For GaInCu2O4 (P-3m1), the strain along [0001] under uniaxial stress was varied to bring the minimum direct gap to 0.92 eV, within 0.01 eV. Each run was a PBEsol calculation in VASP 6.6.1. Runs were possible only at the settings 0, +0.5, +1 and +1.5 %, so the calculations were limited to these values.

I started at 0 %, which gave 0.98 eV. With the first result too high at the outermost setting, only one direction was left to search. I then ran +0.5 %, and it gave 0.95 eV. A linear estimate from the last two runs put the target at about +1.00 %. The closest setting available was +1 %, and the run there gave 0.92 eV. This met the target of 0.92 eV within the tolerance, so the search was complete.

Every calculation mentioned so far is shown in the table below, listed in the order in which it was run.

```
strain (%)  minimum direct gap (eV)
0                              0.98
0.5                            0.95
1                              0.92
```